Sought is the biaxial strain in the (0001) plane at which GaIn3P4 (R3m) has a volume per atom of 25.084 Å³, within 0.040 Å³. Calculations with GFN1-xTB in tblite are used. Results can be obtained at -2.4, -1.6, -0.8 and 0 % and at no intermediate or additional settings.

The calculation at 0 % yields 25.320 Å³.

It is known that stretching a crystal usually gives it more volume. With the current value too high, -0.8 % was therefore chosen next, and 25.064 Å³ was obtained.

This is within the tolerance, and the search ends.